## A target band gap among crystals of four elements

The question is which of 12 crystals of four elements has a band gap of 1.550 eV, within 0.100 eV. I calculated the band gap with HSE06 in VASP 6.6.1, one candidate at a time. Earlier calculations give the following volume per atom for the candidates:

```
candidate,structure,volume per atom (Å³)
ZnInAgTe3,Cm,32.35
CdCu2GeS4,I-4,20.19
AgPbAsS3,P2_1/c,24.12
Sc2CuAgS4,P222_1,22.74
ZnCu2SiTe4,I-42m,26.79
CaInAsO,P6_3mc,21.42
Sc2In2P3F3,C2,20.52
LiInSi2O6,C2/c,11.34
AlAgHg2S4,I-42m,23.64
Mg2AlAgS4,I-42m,22.01
In6SbAsP4,C222,27.50
GaCd2CuS4,I-42m,22.17
```

The earlier results for crystals of four elements point to a trend: a larger volume per atom mostly goes along with a smaller band gap. That's what guides the choice here.

I started with CdCu2GeS4, which gives 1.822 eV.

That's too high, so next is a crystal with a larger volume per atom: CaInAsO, at 21.42 Å³. It gives 1.587 eV.

It's within the tolerance, so this is the one. Total: two runs.